PBE calculations in VASP are used to find at which thickness of a film with (001) faces the minimum direct gap of InI (Cmcm) equals 1.78 eV, within 0.01 eV. The crystal structures had been relaxed with r2SCAN before these calculations. Calculations can be carried out only at the following settings: 4.7, 7, 9.3 and 11.7 Å.

A first run at 4.7 Å yields 2.05 eV. With the first run at the end of the available range and its result too high, all remaining candidates lie on one side. 7 Å is tried next and gives 2.02 eV.

Since the last step was too small, the next run goes further, to 9.3 Å, and gives 1.81 eV. The last step went the right way but not far enough, so the next run is at 11.7 Å, further on. It gives 1.78 eV. This meets the target of 1.78 eV within the tolerance, and no further runs are needed after four runs.